Selecting from crystals that contain hafnium by volume per atom

Among 15 crystals that contain hafnium, we look for one with a volume per atom of 16.349 Å³, within 0.400 Å³. The volume per atom is calculated with PBEsol in VASP 6.6.1 for one candidate after another. The following table gives the mean atomic mass of all candidates, known before the search begins.

```
candidate               mean atomic mass (u)
ZrHf2WSi4 (Pmm2)                       93.05
Hf6Ga2W (P-62m)                       154.91
Zr3HfSe8 (R-3m)                        90.33
HfZn3 (Fm-3m)                          93.66
Ba4HfSnPb2O12 (P4/mmm)                 72.65
Hf8Al3Ge (P422)                       131.79
Zr3Hf3SN6O2 (Cm)                       63.82
HfTiNbRuN4 (P2/m)                      59.55
ZrHfSi2O8 (I-4m2)                      37.82
YHf2InO7 (C2)                          61.15
Hf2GeSnO8 (P-4m2)                      56.36
HfNbW2C4 (Pmm2)                        85.89
Hf5W3Si6Ge2 (Pmm2)                    109.86
HfSnPb4Sb2O13 (Cm)                     75.12
CaHf2PbO6 (Amm2)                       70.03
```

For crystals that contain hafnium, earlier results suggest that mean atomic mass and volume per atom mostly rise together. A candidate with a higher mean atomic mass is therefore likely to have a larger volume per atom, and we choose accordingly.

Our first candidate, HfTiNbRuN4, has a volume per atom of 10.269 Å³.

Since we are below the target, we choose a crystal with a higher mean atomic mass. HfZn3, at 93.66 u, gives 15.445 Å³.

We fall short of the target, so the next candidate is Hf5W3Si6Ge2, with a higher mean atomic mass of 109.86 u. Its result is 16.482 Å³.

This crystal meets the requirement, which completes the search.